We search 13 crystals that contain tin for one with a maximum zone-centre phonon frequency without LO shift of 1111.9 cm⁻¹, within 40.0 cm⁻¹, and calculate the maximum zone-centre phonon frequency without LO shift with PBEsol in the unnamed code for one candidate at a time. Each candidate comes with a known mean atomic mass, listed below.

| candidate | structure | mean atomic mass (u) |
|---|---|---|
| Zn3CdSiSnO8 | R3m | 41.7 |
| BeSnAs2 | I-42d | 69.4 |
| Si3Ge4Sn | I-42m | 61.7 |
| Ni3Sn3Bi | Cm | 105.9 |
| SrTi2SnO6 | Amm2 | 39.8 |
| Cd2SnO4 | Pbam | 58.2 |
| GaAgSn | R3m | 98.8 |
| SiGeSn | C2/m | 73.1 |
| AgAuSn | I4/mmm | 141.2 |
| SnCO4 | P2 | 32.5 |
| InAuPd2Sn | P3m1 | 128.7 |
| Al4SnO8 | C2/m | 27.3 |
| SiGe2SnO8 | P3m1 | 35.0 |

Among crystals that contain tin, a higher mean atomic mass mostly goes with a lower maximum zone-centre phonon frequency without LO shift, according to earlier results. The search uses this to pick candidates.

The first candidate is SnCO4, and its maximum zone-centre phonon frequency without LO shift comes out at 1328.2 cm⁻¹.

The result is too high, so we move to a crystal with a higher mean atomic mass: Cd2SnO4, with 58.2 u. It gives 587.4 cm⁻¹.

By linear estimate from the last two results, the target lies near a mean atomic mass of 40.0 u. The closest remaining candidate, SrTi2SnO6 at 39.8 u, gives 722.0 cm⁻¹.

The result is too low, so we move to a crystal with a lower mean atomic mass: SiGe2SnO8, with 35.0 u. It gives 1128.8 cm⁻¹.

With this result the crystal matches 1111.9 cm⁻¹, and the search stops after four runs.